# Finding the biaxial strain in the (0001) plane at which LaGaO3 (R-3c) reaches a target strain normal to the plane

At which biaxial strain in the (0001) plane does the strain normal to the plane of LaGaO3 (R-3c) reach -1.2 %, within 0.1 %? Calculations with PET-OMAD-S in UPET 0.3.1 should answer this. Keep in mind that runs are restricted to -1.5, -0.75, +0.75 and +1.5 %.

Run one is at -1.5 % and yields 0.8 %.
So far the result is too high. We know that a crystal that is stretched in a plane usually gets thinner across it. That points to +0.75 %, which gives -0.5 %.
The last two runs, joined by a straight line, point to about +1.96 %. So the next run is at +1.5 %, the nearest setting available, and it gives -1.2 %.
Good enough. The search is finished.